**Search over biaxial strain in the (001) plane for a target maximum zone-centre phonon frequency without LO shift of CsF (rock salt)**

The target is a maximum zone-centre phonon frequency without LO shift of 126.0 cm⁻¹ for CsF (rock salt), with a tolerance of 1.0 cm⁻¹. The setting varied is biaxial strain in the (001) plane, and each point is calculated with PBEsol in GPAW. No settings other than 0, +1, +2 and +3 % can be run.

The first run, at 0 %, gives 118.0 cm⁻¹. Since the first run, at the extreme setting, came out too low, the search can only move in one direction. +2 % comes next and gives 131.9 cm⁻¹. A straight line through the last two runs reaches the target at about +1.2 %. The nearest available setting is +1 %, which gives 125.4 cm⁻¹. That matches the target of 126.0 cm⁻¹ within the tolerance, and the search stops here.

For reference, the full sequence of runs is tabulated below.

| strain (%) | max. phonon at Γ, no LO shift (cm⁻¹) |
|---|---|
| 0 | 118.0 |
| 2 | 131.9 |
| 1 | 125.4 |